# Screening crystals that contain selenium for mean nearest-neighbour distance

This entry seeks, among 9 crystals that contain selenium, one with a mean nearest-neighbour distance of 2.3845 Å, within 0.0100 Å. The mean nearest-neighbour distance is calculated for one candidate at a time with PET-OMat-S+D3(BJ) in UPET.

Each candidate's mean atomic mass, known beforehand, is given in the following table.

\begin{tabular}{lrr}
\hline
candidate & structure & mean atomic mass (u) \\
\hline
Hf3Se5S & P31m & 107 \\
In4Se3S & P3m1 & 91 \\
GaAgSeS & I2\_12\_12\_1 & 72 \\
In4Se3 & Pnnm & 99 \\
MnCdCu4Si2Se8 & Pm & 69 \\
Zr3SeS5 & R3 & 57 \\
GeSeS & P1 & 61 \\
NaIn2AgSe4 & Pc & 85 \\
BeCdSe2 & P-4m2 & 70 \\
\hline
\end{tabular}

Among crystals that contain selenium, a higher mean atomic mass has mostly gone with a larger mean nearest-neighbour distance in earlier results, and the search uses this to choose.

The first candidate is NaIn2AgSe4, with a mean nearest-neighbour distance of 2.6263 Å.

Since the result exceeds the target, GeSeS follows, its mean atomic mass being lower at 61 u. The result is 2.2909 Å.

On a straight line through the previous two results, the target falls at a mean atomic mass of about 68 u. Next is MnCdCu4Si2Se8 (69 u), giving 2.3540 Å.

Linear estimate: a mean atomic mass near 73 u. The closest remaining candidate is GaAgSeS, at 72 u, with a result of 2.3881 Å.

With this result, the crystal sought has been found, and the search stops after four runs.